**Finding the strain along [1-100] under uniaxial stress that gives AlGaIn2Se3S (P3m1) a target volume per atom**

The task is to find the strain along [1-100] under uniaxial stress at which the volume per atom of AlGaIn2Se3S (P3m1) reaches 25.863 Å³, within 0.020 Å³. Each run is a PET-MAD-S 1.6+D3(BJ) calculation in UPET. The set of permitted settings is limited to -1.6, -0.8, 0, +0.8 and +1.6 %.

The search starts at +1.6 %, where the result is 26.291 Å³. The current value is too high. Since stretching a crystal usually gives it more volume, the next run uses 0 %, which gives 26.081 Å³. The linear estimate from the last two runs is about −1.66 %. The run at −1.6 %, the closest available setting, gives 25.870 Å³. The result matches the target 25.863 Å³ within the tolerance, so no further runs are needed.